For MnFeCo2Ni4 (Pmm2), the strain along [100] under uniaxial stress is to be found at which the maximum atomic spin moment comes to 3.135 μB ± 0.004 μB. Each setting is calculated with PBEsol in VASP 6.6.1. Lattice and atomic positions were taken from an earlier relaxation carried out with PBE. Within this protocol, a run can be made at each of -2, -1, 0, +1 and +2 %, and at no setting outside this list.

Run 1 is made at 0 %. It gives 3.100 μB. Since the result is too low and the direction of change is not yet known, a second setting, −2 %, is tested. It gives 3.058 μB. A straight line through the last two runs reaches the target at about +1.7 %. The nearest available setting is +2 %, which gives 3.138 μB. The deviation from the target is now within the tolerance. The search therefore ends after three runs.